Task: find the strain along [010] under uniaxial stress at which the transverse strain of NiCu2Sn (Amm2) reaches -0.99 %, within 0.10 %. Each run calculates the transverse strain with SevenNet-0 in SevenNet 0.13.0. The available settings are -2.4, -1.2, +1.2 and +2.4 %. Runs at other settings are not possible.

The search starts at +1.2 % with a result of -0.48 %. With the value too high, the search moves toward +2.4 % because a crystal that is stretched in one direction usually shrinks across it. That run gives -0.95 %. This is within the tolerance, so the search ends.